A target formation energy among crystals of space group I-4

A formation energy of -0.63 eV/atom, within 0.10 eV/atom, is wanted from one of 12 crystals of space group I-4. Calculations with PBE in GPAW test the candidates one after another.

The table below shows the volume per atom of each candidate, as found in earlier calculations.

| candidate | volume per atom (Å³) |
|---|---|
| LiIn2AgSe4 | 27.993 |
| ZrSi4GeN8 | 11.036 |
| ScAsO4 | 22.985 |
| LiAlSn2P4 | 23.477 |
| AlGaCu2Se4 | 22.582 |
| Al2CdS4 | 23.273 |
| ZnCdSn2Sb4 | 34.093 |
| BaCoSnTe4 | 36.063 |
| HfNbGe2O8 | 10.470 |
| ScZr2TaO8 | 11.259 |
| ZrHfTi2O8 | 10.911 |
| Al5Sb4As | 28.636 |

A guide for crystals of space group I-4: when the volume per atom is larger, the formation energy is mostly higher. Earlier results show this. We start with ScAsO4, which gives -2.14 eV/atom. That is too low. So we take a crystal with a larger volume per atom: ZnCdSn2Sb4, at 34.093 Å³. It gives -0.05 eV/atom. The last two results, joined by a straight line, point to a volume per atom of about 31.010 Å³. Nearest among the remaining crystals is Al5Sb4As, with 28.636 Å³. Its result is -0.23 eV/atom. This lies above the target. We move to a smaller volume per atom and pick Al2CdS4 (23.273 Å³). It gives -0.98 eV/atom. A straight line through the last two results puts the target at a volume per atom of about 25.776 Å³. The closest remaining candidate is LiIn2AgSe4, at 27.993 Å³. It gives -0.66 eV/atom. This is the crystal we looked for.